Density of SiC (P6_3mc) as a function of pressure

We search for the pressure that brings the density of SiC (P6_3mc) to 3.41 g/cm³ ± 0.01 g/cm³, using CHGNet 0.3.0 in the chgnet package. The accessible settings are limited to 0, 5, 10 and 15 GPa.

The first run, at 10 GPa, gives 3.32 g/cm³. The current value is too low. It is known that pressure raises the density. Accordingly, 15 GPa comes next and yields 3.41 g/cm³. This is within the tolerance, so the search ends after two runs.